Calculations with PBE in GPAW 26.7.0 are used to find the thickness of a film with (100) faces at which InBi (P4/nmm) has a surface energy of 0.390 J/m², within 0.006 J/m². Calculations can be performed at 5, 9.9, 14.9 and 19.9 Å only.

The search starts at 5 Å, where the result is 0.299 J/m².

Only settings on one side of the first run remain, since that run sat at the end of the range and fell below the target. Running 9.9 Å gives 0.389 J/m². This value is close enough to the target, and the search stops here.